# The density of SnCl4 (P2/c) as a function of biaxial strain in the (001) plane

This section reports on a search for the biaxial strain in the (001) plane at which SnCl4 (P2/c) attains a density of 3.143 g/cm³, with a tolerance of 0.006 g/cm³. All runs use r2SCAN+D3(BJ) in VASP. The available settings are limited to 0, +0.8, +1.6 and +2.4 %, and calculations at intermediate values are not possible.

The initial run was made at 0 % and produced 3.257 g/cm³. Because stretching a crystal usually lowers its density, a value that is too high indicates which side of the range to pursue. The run at +0.8 % was chosen on that basis and yields 3.217 g/cm³. A linear estimate from the last two results places the target at about +2.28 %. The run was made at +2.4 %, the closest setting available, and yielded 3.139 g/cm³. The search is therefore complete, having required three runs in total.